Using the unnamed code with r2SCAN+SOC, the density of states near the Fermi level is calculated for one of 13 crystals that contain molybdenum after another, until one comes within 0.030 states/eV per atom of 0.365 states/eV per atom. Each crystal structure had first been relaxed with r2SCAN, and these calculations build on that. The table below gives the known mean atomic mass for each candidate.

```
candidate           mean atomic mass (u)
TiMoCN (R3m)                        42.5
TiNb2Mo3 (P4/mmm)                   86.9
MoAs2 (C2/m)                        81.9
HfMo3N4 (P-3m1)                     65.3
Ru9Mo (P-6m2)                      100.6
Nb4WMo5 (P4/mmm)                   103.5
Ru2Mo (I4/mmm)                      99.4
Ru2Mo (C2/m)                        99.4
NbPtMo2 (P4_2/mmc)                 120.0
TiPtMo2 (P4_2/mmc)                 108.7
HfWMoC2 (R3m)                       96.5
W2MoN3 (I4/mmm)                     84.3
MoSiC2 (P-4m2)                      37.0
```

As a guide, earlier results show that crystals that contain molybdenum with a higher mean atomic mass mostly have a higher density of states near the Fermi level.

A first calculation for Ru9Mo yields a density of states near the Fermi level of 0.823 states/eV per atom. Too high. Moving to a lower mean atomic mass, the next choice is HfMo3N4 (65.3 u), which yields 0.355 states/eV per atom. This crystal is within the tolerance, and the search is complete.